# Band gap of Si3GeO8 (C2/m) as a function of strain along [001] under uniaxial stress

Target: a band gap of 5.86 eV (tolerance 0.01 eV) for Si3GeO8 (C2/m), adjusted through the strain along [001] under uniaxial stress. Method: HSE06, VASP 6.6.1. The structures used in these calculations had previously been relaxed with PBEsol. Calculations are available only at -1, 0, +1 and +2 %.

The search starts at 0 %, with a result of 5.81 eV. This is below the target. A single run does not show which direction to take, so a second run was made at +1 %, giving 5.78 eV.

The last two results, connected by a straight line, meet the target at about −1.7 %. At −1 %, the closest available setting, the result is 5.86 eV. −1 % yields 5.86 eV and thus satisfies the target of 5.86 eV. The search comprised three runs.